Using VASP and PBEsol, we sought the biaxial strain in the (11-20) plane at which the mean nearest-neighbour distance of CdS (wurtzite) comes to 2.5310 Å, with a tolerance of 0.0005 Å. The calculations are limited to 0, +0.5, +1 and +1.5 %.

A first calculation at 0 % yields 2.5247 Å. +1 % is run next, because the value is too low and stretching a crystal usually moves its atoms apart. It gives 2.5307 Å. That matches 2.5310 Å within tolerance, so the search stops here, after two runs.